For HgSe (zinc blende), the thickness of a film with (110) faces is varied until the mean nearest-neighbour distance reaches 2.664 Å, within 0.001 Å. Each value comes from PBE in the unnamed code. The calculations can be run at 6.6, 11.1, 15.5 and 19.9 Å and at no other settings.

The search begins at 11.1 Å, with a result of 2.657 Å. Too low, but one run alone gives no direction. A second run at 15.5 Å gives 2.664 Å. This meets the target of 2.664 Å within tolerance, and the search ends after two runs in total.